# Which of the crystals that contain silicon has the wanted density

We search 10 crystals that contain silicon for a density of 4.4 g/cm³, within 0.1 g/cm³, calculating one candidate at a time with PBE in the unnamed plane-wave code.

Each candidate's mean atomic mass is already available, as listed here.

```
candidate      structure  mean atomic mass (u)
HfSiO4              Cmmm                  45.1
NiIr2RuSi8          P2/m                  64.1
Zr4Pd3PtSi3Ge         Pm                  86.3
Ni2PdRuSi2Ge2         Pm                  65.8
GaInSiGeO7            P1                  36.1
SiGe           NiAs type                  50.4
ZrSiC2              P3m1                  35.8
Ti3Co2Si3           Cmcm                  43.2
Si3As4             P-43m                  54.8
In2Si2O7            C2/m                  36.2
```

The choice of candidate follows a pattern seen earlier for crystals that contain silicon. Where the mean atomic mass is higher, the density is mostly higher as well. First comes Ni2PdRuSi2Ge2, whose density is 7.8 g/cm³. Too high. The next candidate should have a lower mean atomic mass, so we take ZrSiC2 (35.8 u). Its result is 4.4 g/cm³. Its value matches the target of 4.4 g/cm³ within the tolerance, so this is the crystal the search looked for.